## Finding the strain along [001] under uniaxial stress that gives CaTe (rock salt) a chosen transverse strain

Here the strain along [001] under uniaxial stress serves as the setting to be tuned. The goal is a transverse strain of 0.20 % for CaTe (rock salt), within 0.03 %, as calculated with r2SCAN in VASP 6.6.1. The available runs cover the settings -2, -1, +1 and +2 %. No other setting can be run.

The initial setting is +2 %. It gives -0.28 %. It is known that a crystal that is stretched in one direction usually shrinks across it. With the current value too low, this fixes the side on which the next setting lies. The run at -1 % gave 0.14 %. The change was in the right direction but insufficient. The search continues at -2 %, which yields 0.29 %. Between the neighbouring settings -2 % and -1 %, the result passes the target of 0.20 %. Neither of the two results is close enough to count. The closest is the one for -1 %, at 0.14 %. The target would be reached at about -1.4 % if the result varied linearly between them.